Problem: at which pressure does the mean nearest-neighbour distance of AlCu (CsCl type) reach 2.559 Å, to within 0.002 Å? We answer this with AM05 calculations in SIESTA 5.4.2. Keep in mind that calculations are available only at 0, 2, 4, 6 and 8 GPa, so the answer has to be one of these settings.

The calculation at 2 GPa comes out at 2.548 Å.

So far the result is too low. Recall that pressure usually brings the atoms closer together. Following that, we try 0 GPa next and obtain 2.560 Å.

The answer is 0 GPa: the result there, 2.560 Å, meets the target. In total, two runs were needed.

The exact target of 2.559 Å would lie at about 0.17 GPa, according to an interpolation between the runs.